The search concerns ZnCd2WN4 (Pc) and asks which biaxial strain in the (001) plane brings its density to 7.648 g/cm³, within 0.010 g/cm³. The answer is obtained from r2SCAN calculations in VASP. Calculations are available only at -1.5, -0.75, 0, +0.75 and +1.5 %.

The first run, at 0 %, gives 7.704 g/cm³.

So far the result is too high. It is known that stretching a crystal usually lowers its density. The search therefore moves to +0.75 %, and the result there is 7.649 g/cm³.

This satisfies the tolerance. The search therefore ends, having required two runs in total.